Target maximum zone-centre phonon frequency without LO shift among crystals of space group I-42m

The aim is to find, among 12 crystals of space group I-42m, a crystal whose maximum zone-centre phonon frequency without LO shift is 420 cm⁻¹ within 20 cm⁻¹. Each candidate is calculated in turn with PBEsol in VASP.

The volume per atom of each candidate is known from earlier calculations. The values are listed below.

| candidate | volume per atom (Å³) |
|---|---|
| LiInCd2Se4 | 27.1 |
| Hf3TiO8 | 10.7 |
| NaInCd2Se4 | 29.2 |
| Cu2HgGeTe4 | 28.0 |
| CdAu2SiS4 | 21.3 |
| KLaTi2O6 | 11.7 |
| LiLaTi2O6 | 11.1 |
| YTiAl2O6 | 9.5 |
| SrLi2SnS4 | 21.7 |
| ZnGa2GeN4 | 11.3 |
| TiSn3O8 | 11.0 |
| BeAg2SnS4 | 20.5 |

The choice of candidates is guided by earlier results for crystals of space group I-42m. In these, the maximum zone-centre phonon frequency without LO shift is mostly lower when the volume per atom is larger.

The search starts with YTiAl2O6, which gives 807 cm⁻¹. This result is too high, so the next candidate should have a larger volume per atom. It is SrLi2SnS4, with a volume per atom of 21.7 Å³, and gives 374 cm⁻¹. The last two results, joined by a straight line, point to a volume per atom of about 20.4 Å³. BeAg2SnS4 is nearest among those left (20.5 Å³) and gives 556 cm⁻¹. Drawing a straight line through the last two results gives a volume per atom near 21.4 Å³. CdAu2SiS4, with a volume per atom of 21.3 Å³, is the nearest candidate left and yields 472 cm⁻¹. The search ended without a match after four runs. Based on the results so far and the search rule, the sought crystal should have a volume per atom between 21.3 Å³ and 21.7 Å³. None of the untried candidates falls in this range. The closest result was that of SrLi2SnS4, with 374 cm⁻¹.